At which pressure does the volume per atom of Nb4VSe8 (P6_3/mmc) reach 20.331 Å³, within 0.090 Å³? I answer this with PET-OMat-S calculations in UPET 0.3.1. Only the following settings can be used for a run: 0, 2, 4 and 8 GPa.

My first run is at 8 GPa and gives 19.070 Å³. At this point the result was too low. It is known that pressure lowers the volume per atom, so the next run used 4 GPa and gave 19.855 Å³. Drawing a straight line through the last two points, I expect the target at about 1.6 GPa. The run at 2 GPa, the nearest setting, gives 20.333 Å³. The value is within the tolerance, which completes the search in three runs.